# Picking from crystals that contain gallium by mean nearest-neighbour distance

Goal: which of 15 crystals that contain gallium has a mean nearest-neighbour distance of 2.5053 Å, within 0.0400 Å? Mean nearest-neighbour distance calculated one candidate at a time, with PET-OMAD-S in UPET. Mean atomic mass for all candidates, known beforehand:

| candidate | mean atomic mass (u) |
|---|---|
| MgGaTe2I (P2/m) | 95.23 |
| Al2Ga (I4/mmm) | 41.23 |
| Y2GaSn2Bi (Amm2) | 115.66 |
| Ga6PN5 (P3m1) | 43.28 |
| LuAlGa2O6 (Cm) | 43.74 |
| Ga3InSb2As2 (Pm) | 89.67 |
| Ga2CuPSe2 (I-4m2) | 65.32 |
| AlGa (Pnma) | 48.35 |
| YAl2GaN4 (Cmmm) | 33.58 |
| Al2GaN3 (P3m1) | 27.62 |
| Al2GaIn3P6 (P1) | 54.50 |
| GaIn3P4 (Pmmm) | 67.26 |
| GaAlAs2 (Pmn2_1) | 61.64 |
| HfGaHg (P-6m2) | 149.60 |
| GaSb2P3 (I-4m2) | 67.69 |

Among crystals that contain gallium, earlier results link a higher mean atomic mass to a larger mean nearest-neighbour distance in most cases. The choice follows this. Started with Ga6PN5. Got 1.9757 Å. This is below the target, so a crystal with a higher mean atomic mass is next: Ga3InSb2As2, with 89.67 u. It gives 2.5278 Å. This is the one. We stop here.